Target: a Debye temperature of 216.7 K, with a tolerance of 6.0 K. Candidates: 12 crystals that contain silver. Each is calculated in turn with MACE-MPA-0 in MACE 0.3.16. The candidates and their mean nearest-neighbour distance, as found in earlier calculations, are these:

<table>
<tr><th>candidate</th><th>structure</th><th>mean nearest-neighbour distance (Å)</th></tr>
<tr><td>Ni3Ag3Sn2</td><td>P-4m2</td><td>2.7067</td></tr>
<tr><td>Ca2GaAgTe4</td><td>I-42m</td><td>2.8178</td></tr>
<tr><td>In2Ag8AuSb</td><td>Amm2</td><td>2.9321</td></tr>
<tr><td>AgMo3</td><td>Cu3Au type</td><td>2.8248</td></tr>
<tr><td>TiCrAgS4</td><td>Imma</td><td>2.4451</td></tr>
<tr><td>ZrCu2Ag</td><td>Heusler</td><td>2.7541</td></tr>
<tr><td>Ni2AgAu</td><td>P2/m</td><td>2.7152</td></tr>
<tr><td>NiCu2Ag</td><td>P4mm</td><td>2.5564</td></tr>
<tr><td>Al2AgAu</td><td>Pm</td><td>2.6421</td></tr>
<tr><td>AlInAg2Te4</td><td>I-4</td><td>2.7269</td></tr>
<tr><td>Ni3Ag2Sn2</td><td>Cm</td><td>2.5548</td></tr>
<tr><td>Al3CoAg</td><td>P3m1</td><td>2.4815</td></tr>
</table>

Earlier results for crystals that contain silver show that those with a larger mean nearest-neighbour distance mostly have a lower Debye temperature. We use this to guide the choice.

We start with Al2AgAu. Its Debye temperature comes out as 242.0 K.

The value is above the target. A larger mean nearest-neighbour distance is therefore sought, and Ni3Ag3Sn2 (2.7067 Å) is calculated next, giving 213.8 K.

That matches the target within the tolerance. This crystal is the one we were looking for.